### Finding the shear strain between [110] and [001] at which PbTe (rock salt) reaches the wanted band gap

We want to know at which shear strain between [110] and [001] the band gap of PbTe (rock salt) comes to 0.706 eV, give or take 0.010 eV. The calculations were done with WC in FLEUR MaX-R8.1. The structures used here come from an earlier relaxation with HSE06, not with the method used for these values. Keep in mind that we can run it at 0, +1.2, +2.4 and +3.6 %, and at no other setting.

The first run was at +3.6 %, with a result of 0.473 eV.
Next comes +1.2 %, with a result of 0.632 eV. The reason for this choice is that the first run, at an end of the available settings, gave a value that was too low, which leaves only one side open.
A straight line through the last two runs reaches the target at about +0.1 %. The nearest setting available is 0 %, which gave 0.710 eV.
This result is close enough to 0.706 eV, so no further runs are needed. The search took three runs in total.